Our target is a volume per atom of 13.741 Å³, within 0.200 Å³, among 10 crystals of space group P3m1 that contain nitrogen. Candidates are calculated one at a time with PBE+D3(BJ) in GPAW. The table below gives the mean atomic mass of each candidate, which is known beforehand.

\begin{tabular}{lr}
\hline
candidate & mean atomic mass (u) \\
\hline
InPN2 & 43.45 \\
Al3B3As2N4 & 26.60 \\
ZnSnN2 & 53.03 \\
MgSnN2 & 42.76 \\
InAgNF & 63.92 \\
InB3P2N2 & 29.65 \\
InAlN2 & 42.45 \\
In2PN & 68.66 \\
SnNCl & 56.06 \\
Al2GaN3 & 27.62 \\
\hline
\end{tabular}

Earlier results for crystals of space group P3m1 that contain nitrogen show that those with a higher mean atomic mass mostly have a larger volume per atom, and we use this to guide the choice among them. Calculating SnNCl first, we find a volume per atom of 18.424 Å³. Since the value is too high, the next candidate should have a lower mean atomic mass. We chose InB3P2N2, with 29.65 u, and found 12.601 Å³. The value lies below the target, so we move to InAlN2, whose higher mean atomic mass of 42.45 u should help. It gives 12.964 Å³. Being below the target, this calls for a candidate with a higher mean atomic mass. InPN2, at 43.45 u, gives 13.848 Å³. This meets the target of 13.741 Å³ within the tolerance, so the search ends with this crystal.